We have 14 crystals of four elements. We want one whose effective electron mass is 0.863 mₑ, give or take 0.060 mₑ. Candidates are calculated one by one with PBEsol in Quantum ESPRESSO 7.5. The geometries come from an earlier relaxation with PBE.

Earlier calculations give the minimum direct gap of each candidate. They are listed below.

| candidate | structure | minimum direct gap (eV) |
|---|---|---|
| Sc2AlInN4 | P3m1 | 1.6 |
| AlInCu2O4 | P2/m | 1.0 |
| CaCdAsI | Pmm2 | 1.4 |
| SrMgZnN2 | P2/c | 1.0 |
| CaZn2TeS2 | Imm2 | 0.7 |
| Sc2InBN4 | P3m1 | 1.0 |
| BaSrTi2O6 | Pm | 2.6 |
| Sr2CaMoO6 | Fm-3m | 2.1 |
| HfTiSi2O8 | I-4m2 | 2.6 |
| BaSrTi2O6 | P4mm | 2.4 |
| SrTi2SnO6 | P4mm | 2.3 |
| Zn3Cd3Se5S | P3m1 | 0.5 |
| Al3GaIn2N6 | P31m | 1.4 |
| Zr2SiGeO8 | I-4 | 4.1 |

Earlier work on crystals of four elements helps here. In those crystals, the effective electron mass mostly rises as the minimum direct gap rises. So we pick candidates accordingly.

We begin with CaCdAsI. It gives 0.223 mₑ. That is too low. So we pick a crystal with a larger minimum direct gap: Sr2CaMoO6, whose minimum direct gap is 2.1 eV. It gives 0.849 mₑ. So this crystal is the one sought. We stop here.